Among 9 crystals of space group Pm that contain silver, one is wanted with a density of 9.7 g/cm³, give or take 0.1 g/cm³. The density comes from PBEsol calculations in VASP 6.6.1, run for one candidate at a time. For every candidate, the mean atomic mass is known in advance. Here it is:

| candidate | mean atomic mass (u) |
|---|---|
| LiAg5Pb2 | 120 |
| LiAg5Sn2 | 98 |
| AlNiCu2Ag | 64 |
| Cu3Ag9Sn4 | 102 |
| LiAg5Ge2 | 86 |
| In3Ag5 | 110 |
| Al2NiCu4Ag | 59 |
| AlAg | 67 |
| GaAgTeSe | 96 |

In earlier results for crystals of space group Pm that contain silver, the ones with a higher mean atomic mass mostly had a higher density as well. This serves as a guide for the search. A first calculation for Al2NiCu4Ag yields a density of 7.9 g/cm³. Too low. Moving to a higher mean atomic mass, the next choice is LiAg5Ge2 (86 u), which yields 8.8 g/cm³. A straight line through the last two results puts the target at a mean atomic mass of about 113 u. Of the candidates left, In3Ag5 comes nearest, at 110 u, and gives 9.7 g/cm³. This crystal is within the tolerance, and the search is complete.